Which of 9 crystals of space group R3m that contain nitrogen has a formation energy of -0.4335 eV/atom, within 0.0500 eV/atom? Candidates were calculated one at a time using PBEsol in the unnamed code. Previously calculated volumes per atom of the candidates are listed below.

| candidate | volume per atom (Å³) |
|---|---|
| Al4As2PN | 18.9 |
| ZrHfCN | 12.1 |
| YScGaInN4 | 11.8 |
| Ti2GaN | 12.7 |
| In5As3N2 | 22.6 |
| TaMoN | 12.5 |
| CaPCN | 19.3 |
| Al2InB2N5 | 9.5 |
| In5P3N2 | 21.2 |

The choice was guided by earlier results for crystals of space group R3m that contain nitrogen, among which a larger volume per atom mostly went with a higher formation energy.

Run one was done for In5As3N2 and gave 0.1065 eV/atom. To bring the value down, a smaller volume per atom was needed. Al4As2PN, at 18.9 Å³, was calculated and returned -0.4352 eV/atom. This crystal satisfied the criterion, and the search was closed.